Crystals of space group P-43m that contain sulfur: locating a crystal with a prescribed band gap

To identify a crystal with a band gap of 2.44 eV (tolerance 0.10 eV) among 13 crystals of space group P-43m that contain sulfur, HSE06 calculations were run in VASP for one candidate at a time. Before the properties were calculated, each structure had been relaxed at the PBEsol level.

The mean atomic mass was already known for every candidate and is listed below.

| candidate | mean atomic mass (u) |
|---|---|
| Cd4SeS3 | 78.1 |
| ZnCd3S4 | 66.4 |
| Na3TaS4 | 47.3 |
| Zn4Te3S | 84.5 |
| Zn4SeS3 | 54.6 |
| TaCu3S4 | 62.5 |
| Cd4Se3S | 89.8 |
| NbCu3S4 | 51.5 |
| Cu3SbS4 | 55.1 |
| Hg4Se3S | 133.9 |
| Cd4Te3S | 108.1 |
| Zn4Se3S | 66.3 |
| Cs4SnS4 | 86.5 |

For crystals of space group P-43m that contain sulfur, previous results indicated that a higher mean atomic mass was mostly accompanied by a smaller band gap. This trend was used to choose the next candidate. Starting with Cd4SeS3, we obtained 1.99 eV. The next candidate, ZnCd3S4, was chosen for its lower mean atomic mass of 66.4 u, because the previous value was too low. It gave 2.42 eV. This crystal met the requirement, and the search ended after two runs.